Goal: an effective hole mass of 1.5 mₑ, within 0.1 mₑ, among 11 crystals of four elements. The effective hole mass comes from LAK calculations in VASP 6.6.1, one candidate at a time. Before these calculations, all structures were relaxed with LDA. For each candidate, the table below lists the band gap from earlier calculations.

| candidate | structure | band gap (eV) |
|---|---|---|
| HfSi4GeN8 | Pm | 3.702 |
| TaSn2BiO6 | I4/m | 1.601 |
| Li4Zn4As3P | P-43m | 1.641 |
| CsLiPb2Cl6 | P4/mmm | 2.103 |
| Sc8AlInN10 | P2/m | 0.940 |
| ScTaSi2O8 | I-4m2 | 4.507 |
| Ba2ZrTiO6 | P4/mmm | 2.956 |
| Li2Bi2Se3S | Imm2 | 0.864 |
| Ca2TiSnO6 | P4/mmm | 2.543 |
| AlGa2InSb4 | Cm | 0.719 |
| Li4Zn4AsP3 | P-43m | 1.652 |

For crystals of four elements, earlier results suggest that a larger band gap mostly goes with a larger effective hole mass, and the choice of candidates follows this.

1. First candidate: Li4Zn4AsP3, with an effective hole mass of 0.3 mₑ.
2. Too low, so I pick HfSi4GeN8, whose band gap is larger at 3.702 eV. Its result is 1.3 mₑ.
3. The last two results, on a straight line, call for a band gap near 4.112 eV. ScTaSi2O8 comes closest with 4.507 eV and gives 2.5 mₑ.

Summary after three runs: the search found no crystal. With 1.5 mₑ as the target, the search rule and the results in hand place the wanted band gap between 3.702 eV and 4.507 eV, and no remaining candidate has a value there. The closest result was 1.3 mₑ, for HfSi4GeN8.